### SiSnC2 (P-4m2): uniaxial stress as a function of strain along [100] under uniaxial stress

Which strain along [100] under uniaxial stress gives SiSnC2 (P-4m2) a uniaxial stress of 2.27 GPa? The tolerance is 0.50 GPa. Runs with PET-MAD-S 1.6 in UPET 0.3.1 settle this. Runs are available only at the following settings: -1.6, -0.8, +0.8 and +1.6 %.

Starting at −0.8 % gives a value of −2.81 GPa.

It is known that more stretching needs more tensile stress. The value reached so far is too low. The next run therefore uses +0.8 %. Its result is 2.55 GPa.

The result matches the target of 2.27 GPa within the tolerance. The search stops after two runs.